At what pressure does the mean nearest-neighbour distance of TaSbO5 (I4mm) reach 1.881 Å, to within 0.002 Å? We answer this with calculations using PET-OMat-S in UPET 0.3.1. The settings at which a run can be made are 0, 2.5, 5 and 7.5 GPa, and none besides.

We begin at 0 GPa and obtain 1.914 Å. As the current value is too high and pressure usually brings the atoms closer together, the search moves to 5 GPa. This gives 1.892 Å. From a linear estimate, about 7.5 GPa should hit the target. The closest available setting is 7.5 GPa, and its result is 1.881 Å. This is within the tolerance, so the search stops here.